Question: what biaxial strain in the (111) plane gives MgCu2 (cubic Laves) a mean nearest-neighbour distance of 2.566 Å, within 0.002 Å? The runs below use PBEsol as implemented in VASP. The settings I can compute are limited to -2.25, -1.5, -0.75 and 0 %.

At 0 %, the result is 2.595 Å. My current result is too high, and stretching a crystal usually moves its atoms apart. I therefore chose −1.5 % and obtained 2.565 Å. This run, at −1.5 % with 2.565 Å, meets the target. I stop here after two runs.